Control of the volume per atom of PbTiO3 (P4mm) by strain along [001] under uniaxial stress

This search seeks the strain along [001] under uniaxial stress at which the volume per atom of PbTiO3 (P4mm) equals 14.361 Å³ within 0.020 Å³, computed with PBE in ABINIT. The accessible settings are restricted to 0, +1.2, +2.4 and +3.6 %.

Starting at 0 % gives 14.034 Å³.

With the value too low, the next step follows from physics: stretching a crystal usually gives it more volume. Hence +1.2 %, giving 14.141 Å³.

A linear estimate from the last two runs points to about +3.7 %. We run the nearest setting, +3.6 %, and obtain 14.361 Å³.

This meets the target of 14.361 Å³ within tolerance, ending the search after three runs.